The density of SiGeO4 (Cc) should come to 3.01 g/cm³, within 0.01 g/cm³. I searched for the biaxial strain in the (100) plane that does this, using r2SCAN in VASP. We can only run it at -1, 0, +1 and +2 %.

I began with a run at 0 %. It came out at 3.11 g/cm³. The value so far is too high. We know that stretching a crystal usually lowers its density. So I tried +1 % next. It gives 3.06 g/cm³. From the last two runs, a linear estimate gives roughly +2.0 %. So I ran +2 %, the nearest setting. That gave 3.01 g/cm³. This lies within the tolerance of the target. The search took three runs.

This table sums up the runs above, in order.

| strain (%) | density (g/cm³) |
|---|---|
| 0 | 3.11 |
| 1 | 3.06 |
| 2 | 3.01 |